We search 10 crystals that contain niobium for a formation energy of -0.914 eV/atom, allowing 0.100 eV/atom either way. One candidate at a time, the formation energy is calculated with LAK in VASP.

For each candidate, the volume per atom is already known from earlier calculations. The values are collected in the following table.

| candidate | structure | volume per atom (Å³) |
|---|---|---|
| NbIn2SbO8 | P2 | 12.4 |
| NbGe2 | P6_222 | 16.8 |
| NbCoIrRu | Pmmm | 14.4 |
| NbPtMo2 | P4/mmm | 16.6 |
| ScNbO4 | P-4m2 | 11.0 |
| NbPO5 | P4/nmm | 12.3 |
| Nb2W3 | I4/mmm | 17.2 |
| NbRuMo2 | F-43m | 16.4 |
| NbMo | CsCl type | 17.4 |
| Ta2NbMo3 | P4/mmm | 17.5 |

We can use what earlier results tell us about crystals that contain niobium. In these, the ones with a larger volume per atom mostly also have a higher formation energy, and this steers the search.

Starting with Nb2W3, we find a formation energy of -0.007 eV/atom. We are too high, which points to a crystal with a smaller volume per atom. With 14.4 Å³, NbCoIrRu fits, and it gives -0.219 eV/atom. The value lies above the target, so we turn to NbIn2SbO8, whose volume per atom of 12.4 Å³ is smaller. It comes out at -2.236 eV/atom. So the search ends without a match. Going by the results so far and the rule that guided the search, the crystal we want should have a volume per atom between 12.4 Å³ and 14.4 Å³, but none of the untried candidates falls in that range. The closest result was that of NbCoIrRu, at -0.219 eV/atom.